On the biaxial strain in the (0001) plane required for a chosen mean nearest-neighbour distance in In2TeC (R3m)

For In2TeC (R3m), we seek the biaxial strain in the (0001) plane that yields a mean nearest-neighbour distance of 2.3951 Å to within 0.0020 Å, by means of PBE calculations in GPAW 26.7.0. The search is restricted to the discrete settings -2, -1, 0, +1 and +2 %.

An initial run at 0 % yields 2.3882 Å. The present value is too low. Because stretching a crystal usually moves its atoms apart, the appropriate next setting is +2 %, and this yields 2.4032 Å.

From a linear estimate through the last two points, the target should lie at roughly +0.9 %. At +1 %, the closest available setting, we obtain 2.3957 Å. With 2.3957 Å at +1 %, the target is met after three runs.